### Tuning the Debye temperature of GaAs (zinc blende) by share of As replaced by P

Calculations with MACE-MPA-0 in MACE are used to find the share of As replaced by P that brings the Debye temperature of GaAs (zinc blende) to 374.11 K, within 5.00 K. Calculations can be done at 0, 25, 50, 75 and 100 % and at no other setting.

Starting at 100 %, the result is 386.54 K. A value that is too high at the outermost setting leaves a single direction open. The search therefore continues with 50 % and obtains 355.13 K.

A linear estimate from the last two runs puts the target at about 80 %. The nearest available setting, 75 %, gives 374.52 K. This is within the tolerance, and the search ends.

Every run described above is included in the table below, which keeps the order in which the runs were made.

| share replaced (%) | elastic Debye temperature (K) |
|---|---|
| 100 | 386.54 |
| 50 | 355.13 |
| 75 | 374.52 |